Controlling the volume per atom of Zn (hcp) with the share of Zn replaced by Mg

We want to find the share of Zn replaced by Mg at which the volume per atom of Zn (hcp) reaches 17.6 Å³, within 0.4 Å³. To answer this, we run MACE-MPA-0 calculations in MACE. The settings open to us are limited to 0, 25, 50, 87.5 and 100 %, so only these can be considered.

At 0 %, the first calculation yields 15.2 Å³. Since the first run sat at an extreme setting and gave too low a value, only one direction is left to search. The next run used 50 %. It gave 17.9 Å³. That lies close enough to the target of 17.6 Å³, and the search is complete after two runs.